We want to find the share of Si replaced by Ge at which ZrTiSi2 (Pmn2_1) has a lattice parameter b of 6.706 Å, to within 0.001 Å. The calculations are done with PBEsol in GPAW 26.7.0. In this protocol, the allowed settings are fixed to 0, 6.25, 12.5 and 25 %. Intermediate settings cannot be run.

At 12.5 %, the first calculation gives 6.710 Å. The result lies above the target. Since one run gives no direction, we probe at 0 % and get 6.697 Å. Drawing a straight line through the last two results, we expect the target near 8.7 %. The closest setting we can use is 6.25 %. It gives 6.707 Å. This lies within the tolerance around the target of 6.706 Å, so the search ends after three runs.